Take 8 crystals of space group I-4. We look for a band gap of 3.789 eV, with a tolerance of 0.100 eV. We calculate one crystal after another with revPBE in GPAW 26.7.0. All structures had already been relaxed with PBEsol. The values here were calculated on those structures. Each candidate comes with a known mean atomic mass. The table shows these values.

```
candidate   mean atomic mass (u)
AlInCu2S4                   49.6
Si5GeN8                     23.2
AlInCu2Se4                  73.1
LaScTaNbO8                  48.8
ZrHfSiGeO8                  41.5
Ba2WTeO8                    59.5
Li3AgH8N4                   12.0
AlInCu2Te4                  97.4
```

We can lean on earlier results for crystals of space group I-4. In those, the band gap is mostly smaller where the mean atomic mass is higher. So we pick candidates with that in mind.

1. We calculate Ba2WTeO8 first and get 3.160 eV.
2. Too low. We move to LaScTaNbO8, whose mean atomic mass is lower at 48.8 u. That gives 3.655 eV.
3. The value is below the target. Next comes a crystal with a lower mean atomic mass: Si5GeN8, at 23.2 u. Its result is 3.728 eV.

This meets 3.789 eV within the tolerance. So the search has found its crystal.